Crystals that contain nickel: picking a crystal by its formation energy

The search covers 11 crystals that contain nickel. The goal is a formation energy of −3.0117 eV/atom within 0.0300 eV/atom, calculated for each candidate in turn with PBEsol in VASP 6.6.1. For each candidate we already know the mean nearest-neighbour distance from previous calculations, as the table shows.

| candidate | structure | mean nearest-neighbour distance (Å) |
|---|---|---|
| ZrCoNi2Si4 | Pm | 2.319 |
| Fe3Ni2Pt | Pmma | 2.498 |
| Al6CoNi | P-6m2 | 2.417 |
| NiSi | Pnma | 2.264 |
| In2Ni3Bi2 | C2/m | 2.609 |
| Co2Ni2Pt | R-3m | 2.455 |
| La2Ti3NiO10 | I-4m2 | 1.972 |
| Ni5Ir3 | Cmm2 | 2.490 |
| FeNi6Pt | Fm-3m | 2.511 |
| NiRu3 | Cu3Au type | 2.617 |
| CoNi2PtSi2Ge2 | Pm | 2.312 |

Past results for crystals that contain nickel guide the search. In these crystals a larger mean nearest-neighbour distance mostly means a higher formation energy.

First you compute Co2Ni2Pt and get 0.0583 eV/atom.

The value is too high. Next is La2Ti3NiO10, whose mean nearest-neighbour distance of 1.972 Å is smaller, and the result is −3.0022 eV/atom.

The value is close enough to −3.0117 eV/atom, so this crystal is the answer.